We want to find, among 12 crystals of four elements, one with a maximum zone-centre phonon frequency without LO shift of 727 cm⁻¹ give or take 20 cm⁻¹. Each candidate is calculated in turn using UPET with PET-OMAD-S. To guide the choice, here is the known mean atomic mass of each candidate.

```
candidate	structure	mean atomic mass (u)
K2PbPBr	Cmmm	79
CaZn2BiSb	Pmmm	100
Sr2BIN2	R-3m	57
TaNbCN	Cm	75
Ga2In3As3P2	R3m	77
Hf2TaVSi4	Pmmm	88
GaInAsP	R3m	73
LuMgAlC2	P-4m2	50
VW3Si7Ge	I4mm	73
SrTaP2Br	Ima2	82
Cd4HgRh2Si	R3m	111
Ta2NbVC4	Pmm2	69
```

Previous results for crystals of four elements show maximum zone-centre phonon frequency without LO shift mostly decreasing as mean atomic mass increases, so the candidates are chosen with that in mind.

1. Our first calculation is for SrTaP2Br, with a result of 525 cm⁻¹.
2. Since we fell short, the next choice is GaInAsP, with a lower mean atomic mass of 73 u. Its result is 336 cm⁻¹.
3. The rule of thumb did not hold for GaInAsP, whose result moved away from the target. So mean atomic mass alone does not decide it. Since we fell short, the next choice is Sr2BIN2, with a lower mean atomic mass of 57 u. Its result is 1705 cm⁻¹.
4. Drawing a straight line through the two latest results, we expect the target near a mean atomic mass of 68 u. The closest remaining candidate is Ta2NbVC4 (69 u), which gives 714 cm⁻¹.

Since the value is within the tolerance, this is the crystal the search was meant to find.